Our target is a change in volume per atom of 16.09 %, within 0.70 %, among 10 point defects in crystals that contain oxygen. Candidates are calculated one at a time with PET-OMat-S+D3(BJ) in UPET. Earlier calculations give the distance to the site's neighbours for every candidate, as summarised in the following table.

| candidate | crystal structure | defect | mean distance to neighbours (Å) |
|---|---|---|---|
| ScInSi2O7 | C2 | Pb-doped, cell of 44 atoms | 2.426 |
| SiGe3O8 | C2/m | 16.7% Bi | 2.140 |
| Na2CO3 | C2/m | B-doped, cell of 48 atoms | 1.373 |
| TaNbO5 | P1 | V-doped, cell of 42 atoms | 1.845 |
| LaGaO3 | R-3c | Si-doped, cell of 30 atoms | 1.827 |
| Na2SO4 | Fddd | 25% V | 1.733 |
| Mg4ZnO5 | R-3m | Cd-doped, cell of 40 atoms | 2.243 |
| MgO | rock salt | 12.5% Bi | 2.372 |
| CrO3 | Ama2 | 25% V | 1.744 |
| SiGe2SnO8 | C2/m | 12.5% Cl | 2.480 |

We are guided by earlier results for point defects in crystals that contain oxygen, in which a larger distance to the site's neighbours mostly came with a larger change in volume per atom. Calculating Si-doped LaGaO3 first, we find a change in volume per atom of -2.59 %. The result falls short of the target, which points to a larger distance to the site's neighbours. We therefore take SiGe2SnO8 with 12.5% Cl (2.480 Å) and obtain 19.05 %. From a linear estimate based on the last two results, the target corresponds to a distance to the site's neighbours near 2.391 Å. The closest remaining candidate is MgO with 12.5% Bi (2.372 Å), which yields 15.85 %. This is within the tolerance of the target value, so this crystal is the one we were looking for, found after three runs.